Finding the strain along [111] under uniaxial stress at which AlNi (CsCl type) reaches a given Fermi velocity

The problem is to find the strain along [111] under uniaxial stress at which the Fermi velocity of AlNi (CsCl type) reaches 7.15 ×10⁵ m/s, within 0.01 ×10⁵ m/s. Calculations with PBE in CP2K are used to answer it. Only the settings -2, -1, 0, +1 and +2 % may be used for runs. Intermediate values are not accessible.

Starting at 0 %, we obtain 7.18 ×10⁵ m/s. The value exceeds the target, but one run does not tell us which way to proceed. We therefore try +1 %, which gives 7.15 ×10⁵ m/s. The result therefore meets the target within the tolerance. In total, two runs were needed.